**Choosing among crystals that contain selenium by refractive index**

Which crystal has a refractive index of 2.566, within 0.030? There are 10 crystals that contain selenium to choose from. We calculate the refractive index for one at a time, with r2SCAN+D3(BJ) in the unnamed plane-wave code. The crystal structures were relaxed beforehand with r2SCAN. Start with what is known. Earlier calculations give the following band gaps for the candidates.

| candidate | structure | band gap (eV) |
|---|---|---|
| GaAuSiSe4 | I-4 | 1.5 |
| Th4SeS3O4 | I4mm | 1.5 |
| Th4Se3SO4 | I4mm | 1.3 |
| Zn2BeSe2S | P3m1 | 2.5 |
| GaCuSiSe4 | I-4 | 1.9 |
| MgSe | wurtzite | 3.4 |
| Zn2CdSe2S | P3m1 | 1.7 |
| GaAgSiSe4 | I-4 | 2.1 |
| CaMgSe2 | C2/m | 2.7 |
| LiGaSiSe4 | I-4 | 3.1 |

To choose, we look at earlier results for crystals that contain selenium. There, a lower refractive index mostly goes with a larger band gap. First we calculate MgSe. This gives 2.058. This is too low. So we pick a crystal with a smaller band gap: GaCuSiSe4, with 1.9 eV. It gives 2.734. The last two results define a straight line. On it, the target falls at a band gap of about 2.3 eV. GaAgSiSe4 comes closest, with 2.1 eV, and gives 2.557. This matches the target of 2.566, so this crystal is the answer.